We look for the biaxial strain in the (10-10) plane that gives GaSb (wurtzite) a mean nearest-neighbour distance of 2.6766 Å, within 0.0020 Å, using PET-OMat-S calculations in UPET 0.3.1. The available runs cover -2, -1, 0, +1 and +2 % and nothing in between.

Starting from 0 %, the calculation gives 2.6893 Å. The value so far is too high. Since stretching a crystal usually moves its atoms apart, the next setting to try is -2 %, which gives 2.6628 Å. Treating the change between the last two runs as linear, we expect the target near -1.0 %. The run at -1 %, the nearest available, gives 2.6755 Å. The value meets the target of 2.6766 Å within the tolerance. The search is complete after three runs.

For reference, the runs appear below in the sequence in which they were made.

| strain (%) | mean nearest-neighbour distance (Å) |
|---|---|
| 0 | 2.6893 |
| -2 | 2.6628 |
| -1 | 2.6755 |